**Share of Nb replaced by Sb as a control parameter for the lattice parameter a of NbS2 (R3m)**

At which share of Nb replaced by Sb does the lattice parameter a of NbS2 (R3m) reach 3.32 Å, within 0.01 Å? This section answers the question with rev-vdW-DF2 calculations in VASP 6.6.1. Calculations are available only at 0, 8.33, 14.29 and 25 %.

The first run, at 25 %, gives 3.44 Å.

A value that is too high at the extreme setting of the range leaves only one direction open. The search continued with 14.29 % and obtained 3.38 Å.

A linear estimate from the last two runs places the target near 3.6 %. The closest setting that can be used is 0 %, and it yields 3.32 Å.

This lies within the tolerance, and the search ends after three runs.

The table that follows gives each run from the preceding description in chronological order.

```
share replaced (%)  a (Å)
25                   3.44
14.29                3.38
0                    3.32
```